## Finding the thickness of a film with (110) faces that gives InN (zinc blende) a prescribed electron affinity

For InN (zinc blende), the electron affinity depends on the thickness of a film with (110) faces. The aim is to find the setting that gives 4.776 eV within a tolerance of 0.010 eV, and r2SCAN+D3(BJ) calculations in VASP are used for this. All structures used here had been relaxed beforehand, with PBEsol. Calculations can be carried out at the following settings only: 5.3, 7.1, 8.8 and 10.6 Å.

The first run, at 5.3 Å, gives 4.515 eV.

The first run is made at an extreme setting and yields a value that is too low. The remaining settings all lie on one side of it, so 8.8 Å is chosen next. The result is 4.729 eV.

As the previous step was correct in direction but short of the target, the next run is made at 10.6 Å, giving 4.782 eV.

The required value, 4.776 eV, is reproduced within the tolerance, and the search is concluded.